### Searching over the biaxial strain in the (110) plane to reach a target volume per atom for ZrSiO4 (F-43m)

Our goal was a volume per atom of 24.253 Å³, within 0.020 Å³, for ZrSiO4 (F-43m). The question was which biaxial strain in the (110) plane gave this, and we found out by calculation with rigid-ion Morse in LAMMPS 22 Jul 2025. We restricted ourselves to -1.5, -1, -0.5 and 0 %, because no calculations could be carried out at any other setting.

We began with a run at 0 %, which gave 24.375 Å³.
We were too high at this stage. Since stretching a crystal usually gives it more volume, we moved to -0.5 %, on the side that should correct this. That run gave 24.291 Å³.
Still short of the target, we kept going in the same direction to -1 %. The result was 24.203 Å³.
No available setting gave a value within the tolerance. The target of 24.253 Å³ was between the results for -1 % and -0.5 %, and since these two were neighbours, there was nothing left to test between them. We recorded -0.5 % as the closest, with 24.291 Å³, and noted that a straight line between the two results crossed the target at about -0.72 %.